**Formation energy across crystals of space group P4/mmm: a search for a target value**

We search among 17 crystals of space group P4/mmm for one with a formation energy of -2.41 eV/atom within 0.10 eV/atom, computing one candidate at a time with SevenNet-l3i5 in SevenNet. The following table gives the mean nearest-neighbour distance of the candidates, as obtained in earlier calculations.

```
candidate   mean nearest-neighbour distance (Å)
TiPbTeO2                                 2.3796
Sr2CaTa3O9                               2.1886
Ba3HfNb2O9                               2.2534
KNb4O5F                                  2.1981
ZnCd2Pt                                  2.8148
TiTaC2                                   2.1981
BaSrNb2O6                                2.2225
Sr2TiTaSe6                               2.7083
NaScTi2O6                                2.0701
LiZr2BiO6                                2.2330
ScZnAu6                                  2.9227
Ti2MnIr                                  2.6449
InAgO                                    2.3279
Ca2ZnCdSe4                               2.8973
Sr2TiNbSe6                               2.7061
La2ScAlO6                                2.0864
Mg3ZnO4                                  2.1296
```

Among crystals of space group P4/mmm, a larger mean nearest-neighbour distance mostly goes with a higher formation energy, according to earlier results. We use this to pick the next candidate.

1. We start with TiPbTeO2. The calculation gives -1.28 eV/atom.
2. This is too high, so we take a crystal with a smaller mean nearest-neighbour distance next: NaScTi2O6, whose mean nearest-neighbour distance is 2.0701 Å. It gives -2.77 eV/atom.
3. A straight line through the two latest results points to a mean nearest-neighbour distance near 2.1449 Å. Of the candidates left, Mg3ZnO4 (2.1296 Å) fits best. It gives -2.35 eV/atom.

This crystal matches the target of -2.41 eV/atom, and the search stops after three runs.